## Finding the biaxial strain in the (001) plane at which Ge3Sn5O8 (P4mm) reaches a given mean nearest-neighbour distance

Our task is to locate the biaxial strain in the (001) plane that brings the mean nearest-neighbour distance of Ge3Sn5O8 (P4mm) to 2.175 Å, within 0.001 Å, by means of rev-vdW-DF2 calculations in VASP. Only the settings -0.75, 0, +0.75 and +1.5 % may be used for runs. Intermediate values are not accessible.

Starting at 0 %, we obtain 2.168 Å. Because stretching a crystal usually moves its atoms apart, a result that is too low tells us on which side of the current setting to look. The next run uses +1.5 % and yields 2.183 Å.

Drawing a straight line through the two most recent points, we expect the target at roughly +0.70 %. The closest setting we can use is +0.75 %. It gives 2.176 Å. This meets the target: at +0.75 % the value is 2.176 Å, which agrees with 2.175 Å within the tolerance. In all, three runs were needed.